**Finding the biaxial strain in the (0001) plane that gives Cd2TeS (P3m1) the density we want**

Our goal here is a density of 5.32 g/cm³ for Cd2TeS (P3m1), within 0.01 g/cm³. We vary the biaxial strain in the (0001) plane and calculate each setting with PBEsol in VASP. The runs are limited to 0, +1, +2 and +3 %, and nothing in between.

At 0 %, our first calculation gives 5.45 g/cm³.

Right now we are too high. Here the physics helps: stretching a crystal usually lowers its density. That points us to +2 %, which gives 5.33 g/cm³. We are within the tolerance now, so we can stop. In total it takes two runs.